## Screening crystals that contain sodium for a given band gap

Which of 13 crystals that contain sodium has a band gap of 2.341 eV, within 0.100 eV? To answer this, candidates are calculated one after another using LDA in SIESTA 5.4.2. Structural relaxation was carried out separately, with PBE, before the present calculations were run.

Each candidate's mean atomic mass is known beforehand and is given in the table below.

```
candidate           mean atomic mass (u)
Na6TaNbO16 (C2)                       28
Na2SnCl6 (P4/mnc)                     42
NaCrSeS (R3m)                         47
NaLiTaNbO6 (R3)                       40
Na2TaNbO6 (R3)                        42
NaLiAg2Te2 (P-3m1)                    83
Na2CdPb (F-43m)                       91
NaYInAg (P4mm)                        84
NaCrS2 (R-3m)                         35
Na4Cd2CS2 (P4/mmm)                    44
NaLiIn2Te2 (P-3m1)                    86
NaBiSe2 (Fd-3m)                       97
NaLiS2 (P3m1)                         24
```

Among crystals that contain sodium, a higher mean atomic mass has mostly gone with a smaller band gap in earlier results. This trend is used to choose which candidate to try. NaLiIn2Te2 is taken first, and its band gap is 0.000 eV. This is too low, so a crystal with a lower mean atomic mass comes next: Na6TaNbO16, whose mean atomic mass is 28 u. It gives 2.416 eV. With this the search is complete after two runs: this is the crystal required.